## Finding the biaxial strain in the (0001) plane that gives ScGe2SbTe5 (P3m1) the minimum direct gap we want

Here is how I looked for the biaxial strain in the (0001) plane that brings the minimum direct gap of ScGe2SbTe5 (P3m1) to 0.702 eV, within 0.002 eV. All runs used GLLB-SC in GPAW 26.7.0. All structures had been relaxed beforehand with rev-vdW-DF2. For the setting itself, the options are limited to -3, -2, -1 and 0 %.

Starting at −2 %, the calculation gave 0.662 eV.

Since the value was too low and a single run gives no direction, I tried 0 % next and got 0.702 eV. With that, the target of 0.702 eV is met within the tolerance, and the search is done.